## Adjustment of biaxial strain in the (001) plane to a target volume per atom in ZrSi2 (Cmcm)

Calculations with PET-OMAD-S, carried out in UPET, are used to find the biaxial strain in the (001) plane at which ZrSi2 (Cmcm) has a volume per atom of 16.31 Å³, to within 0.04 Å³. At settings other than 0, +1.2, +2.4 and +3.6 %, no runs could be done.

Starting at +1.2 %, one obtains 16.56 Å³. The current result is too high, and stretching a crystal usually gives it more volume. This fixes the side on which the next setting is chosen. At 0 % the calculation gives 16.30 Å³. The result therefore agrees with the target of 16.31 Å³ within the tolerance, and no further run is needed.